# Which of the crystals of space group C2/m meets a set minimum direct gap

We search 10 crystals of space group C2/m for one with a minimum direct gap of 4.02 eV, within 0.10 eV, computing candidates one by one with r2SCAN in VASP 6.6.1. Before these calculations, the crystal structures were relaxed with PBEsol.

Below, every candidate appears with its known mean atomic mass.

| candidate | mean atomic mass (u) |
|---|---|
| ScAlN2 | 25 |
| Mg4ZrTiO8 | 26 |
| CaH2CClO3 | 17 |
| Pb7TeSe6 | 147 |
| AlGaInN3 | 42 |
| In4GeO8 | 51 |
| LiCo2AuO4 | 48 |
| Bi4PIO4 | 106 |
| GaAlN2 | 31 |
| MgZn6O7 | 38 |

Among crystals of space group C2/m, a higher mean atomic mass has mostly gone with a smaller minimum direct gap in earlier results, and the search uses this as a guide.

1. We start with In4GeO8, which gives 1.91 eV.
2. Too low. Moving to a lower mean atomic mass, we try CaH2CClO3 (17 u) and get 4.09 eV.

This crystal is the one sought, so the search ends after two runs.